Which of 16 crystals of four elements has a volume per atom of 9.471 Å³, within 0.600 Å³? The volume per atom is calculated with PBEsol in Quantum ESPRESSO 7.5, one candidate at a time.

The table gives the known mean atomic mass for every candidate.

| candidate | structure | mean atomic mass (u) |
|---|---|---|
| Na4TeSeO6 | P3 | 32.88 |
| TaPb2BiO6 | R-3 | 90.03 |
| CoRuSiGe | Pmn2_1 | 65.18 |
| ScAgPt3O8 | R3m | 66.62 |
| HfSnPbC | P3m1 | 129.10 |
| TiCo2IrSi4 | Pm | 58.79 |
| TaCrCN | R3m | 64.74 |
| ZrSiGe2O8 | P1 | 32.71 |
| Ba2SrHf3O9 | P4/mmm | 69.45 |
| ZnAl4CuO8 | F-43m | 26.06 |
| ZnBePbSe3 | P3m1 | 86.42 |
| Cd2PbTe2Se | Cm | 127.70 |
| Na3PN2O6 | Imm2 | 18.66 |
| La2AlGaSe6 | P4/mmm | 84.84 |
| LaSc2AlO6 | R3 | 35.18 |
| Sc4AlInN6 | Pm | 33.81 |

For crystals of four elements, earlier results indicate that the volume per atom is mostly larger where the mean atomic mass is higher. This serves as a guide.

Starting with Na4TeSeO6, the result is 14.782 Å³. This is too high, so a crystal with a lower mean atomic mass is next: ZnAl4CuO8, with 26.06 u. It gives 9.471 Å³. This crystal fulfils the condition. The search ends after two runs.